This section searches for the share of Sn replaced by C that brings the lattice parameter b of Si2Sn (Cm) to 11.7290 Å, within 0.1000 Å. All runs use PET-OMAD-S in UPET 0.3.1. We can only run the calculations at 0, 25, 50, 75 and 100 %.

At 100 %, our first run yields 9.9376 Å. I start at one end of the range, and the result falls short. This leaves settings on one side only. With 75 %, the value becomes 10.4966 Å. The last two runs suggest, by a straight line, that the target lies at about 20 %. We therefore run at 25 %, the closest available choice, and get 11.6823 Å. Since the value is within the tolerance, the search ends.